**Search for the share of N replaced by O that gives ZrTi3N4 (Cmmm) a target lattice parameter a**

The question is at which share of N replaced by O the lattice parameter a of ZrTi3N4 (Cmmm) reaches 6.113 Å, within 0.002 Å. Calculations with PBEsol in Quantum ESPRESSO answer it. Only the settings 0, 6.25, 12.5 and 25 % are available for runs.

A first run at 6.25 % gives 6.089 Å. The value is too low. A single run cannot show the direction. So a second run is made at 12.5 %, giving 6.104 Å. The target is still ahead in the same direction. The run at 25 % gives 6.114 Å. This matches the target of 6.113 Å closely enough. The search ends. Interpolating between the runs gives about 23.75 % for exactly 6.113 Å.